The task is to find the biaxial strain in the (001) plane at which Sr3HfTi2O9 (Cmmm) has a mean nearest-neighbour distance of 2.144 Å, to within 0.002 Å. The mean nearest-neighbour distance is calculated with MACE-MPA-0 in MACE 0.3.16. Runs are possible at -2, -1, 0, +1 and +2 % and at no other setting.

We start at 0 %. The result is 2.126 Å.

The value so far is too low. Since stretching a crystal usually moves its atoms apart, the next setting to try is +2 %, which gives 2.143 Å.

The search is therefore complete after two runs, with the result within the tolerance.